### Crystals of space group P-42_1m that contain oxygen: selecting by formation energy

Question: which of 11 crystals of space group P-42_1m that contain oxygen has a formation energy of −2.43 eV/atom, within 0.05 eV/atom? The formation energy is calculated with r2SCAN in the unnamed plane-wave code, one candidate at a time. From earlier calculations, the volume per atom is known for every candidate. It is listed below.

```
candidate   volume per atom (Å³)
IrWO4                     11.072
HfGeO4                    10.905
GeSnO4                    10.655
HfWO4                     11.892
TaWO4                     11.453
VSnO4                     10.900
ZrHfO4                    12.712
NbWO4                     11.490
Lu2Si3N4O3                11.425
IrRuO4                    10.497
WMoO4                     11.099
```

For crystals of space group P-42_1m that contain oxygen, a larger volume per atom mostly goes with a lower formation energy. We use this to pick the next candidate.

1. Start with IrRuO4. Result: −1.08 eV/atom.
2. Since the result is too high, the next candidate has a larger volume per atom. This is HfWO4, with 11.892 Å³. Its result: −2.75 eV/atom.
3. Linear estimate from the last two results: a volume per atom of about 11.625 Å³. The nearest remaining candidate is NbWO4 (11.490 Å³). Result: −2.41 eV/atom.

This crystal matches the target −2.43 eV/atom. The search stops after three runs.